Strain along [0001] under uniaxial stress required for a target density in Ga7Sb4P3 (R3m)

The aim is to find the strain along [0001] under uniaxial stress at which Ga7Sb4P3 (R3m) has a density of 4.849 g/cm³, to within 0.004 g/cm³. Calculations were performed with PET-OMat-S using UPET 0.3.1. Results exist for the settings -1, 0, +1 and +2 % only. Intermediate settings were not computed.

Starting at 0 %, the value obtained is 4.877 g/cm³. As stretching a crystal usually lowers its density, and the value obtained so far was too high, the search continued with +1 %. The result was 4.848 g/cm³. The result is close enough to 4.849 g/cm³, so no further runs are needed. The search took two runs. By interpolation between runs, the setting for exactly 4.849 g/cm³ is about +0.97 %.